**Which of the crystals of space group Immm has the wanted maximum zone-centre phonon frequency without LO shift**

Target: a maximum zone-centre phonon frequency without LO shift of 426.8 cm⁻¹, within 10.0 cm⁻¹. The candidates are 9 crystals of space group Immm. We run PBEsol calculations in VASP, one crystal after another. The table below shows the bulk modulus for each candidate. These values come from earlier calculations.

```
candidate	bulk modulus (GPa)
Sr2CuO3	107.72
ScTi2N3	268.75
TiSi2SnO8	247.99
Hf3GeO8	223.56
Ge3SnO8	214.34
Sc2GaN3	212.54
Hf3SnO8	218.37
Hf3SiO8	232.74
Sc2AlSi2	106.58
```

The choice is guided by earlier results for crystals of space group Immm. They show that a higher bulk modulus mostly comes with a higher maximum zone-centre phonon frequency without LO shift.

1. We start with Hf3SnO8. The result is 785.1 cm⁻¹.
2. Too high. We move to a lower bulk modulus and try Sr2CuO3 (107.72 GPa). The result is 528.7 cm⁻¹.
3. Above target. The next choice is Sc2AlSi2, with a lower bulk modulus of 106.58 GPa. Its result is 432.4 cm⁻¹.

The result is close enough to the target. So this crystal is the one we wanted.